Out of 9 crystals that contain palladium, which one has a Young's modulus of 57.8 GPa, to within 6.0 GPa? I calculated the candidates one by one with MACE-MPA-0 in MACE.

Here is the volume per atom for each candidate, taken from earlier calculations:

| candidate | structure | volume per atom (Å³) |
|---|---|---|
| ZnCo3Ni3Pd | P4mm | 11.898 |
| PrPd2Sb2 | I4/mmm | 23.002 |
| CoPdSiGe | P4mm | 13.526 |
| Mg3Pd3P4 | P-43m | 19.391 |
| CoCu2Pd3Sn6 | P-3m1 | 19.663 |
| MnFeNi3PdPt2 | Amm2 | 13.302 |
| TiPdSi | P4/nmm | 15.648 |
| Pd3Ir | P2_1/m | 15.035 |
| PdPt3 | Cu3Au type | 15.538 |

Earlier results show that, for crystals that contain palladium, those with a larger volume per atom mostly have a lower Young's modulus. The choice of candidates follows this.

For the first calculation I took Mg3Pd3P4. The result is 65.1 GPa. The value is above the target. A crystal with a larger volume per atom is needed, so I took CoCu2Pd3Sn6 (volume per atom of 19.663 Å³), and it gives 74.5 GPa. The result for CoCu2Pd3Sn6 moved away from the target, against the rule of thumb, so the volume per atom is not the only thing that matters here. Since the result is too high, I moved to a crystal with a larger volume per atom, namely PrPd2Sb2 (23.002 Å³), which gives 61.7 GPa. This crystal matches the target within tolerance, which ends the search.